Calculations with PBEsol in VASP 6.6.1 are used to find the biaxial strain in the (001) plane at which the volume per atom of TaAlO4 (C2/m) equals 11.32 Å³ within 0.02 Å³. Only the settings -3, -2, -1 and 0 % are available for calculation, and no values in between can be run.

At −2 %, the first calculation gives 11.47 Å³. It is known that stretching a crystal usually gives it more volume. Because the current value is too high, the next run used −3 % and obtained 11.32 Å³. That result is within the tolerance, and the search stops after two runs.